Which of these 12 crystals of space group Immm has a maximum zone-centre phonon frequency without LO shift of 537.40 cm⁻¹? We accept anything within 20.00 cm⁻¹ and check candidates one by one with PBEsol calculations in VASP. Here is the bulk modulus for each candidate, known from earlier calculations:

```
candidate,bulk modulus (GPa)
GaIn2N3,189.18
Hf3Ti2C5,255.81
Sc2AlN3,222.05
Ca5Se4S,53.68
Ta2WMo,253.88
Ag5I2Cl3,51.73
NaLi2F3,62.27
Y2InN3,169.22
Sc4InN5,205.60
Ca3Al2Si2,52.42
HfTi2C3,258.31
NbMo3,256.55
```

To choose the next candidate, we lean on earlier results for crystals of space group Immm, which show that those with a higher bulk modulus mostly have a higher maximum zone-centre phonon frequency without LO shift.

We start with Ca5Se4S, and its maximum zone-centre phonon frequency without LO shift comes out as 264.38 cm⁻¹. With the value below the target, GaIn2N3 is tried next for its higher bulk modulus of 189.18 GPa. The result is 538.40 cm⁻¹. This is the crystal we were looking for, so the search ends here.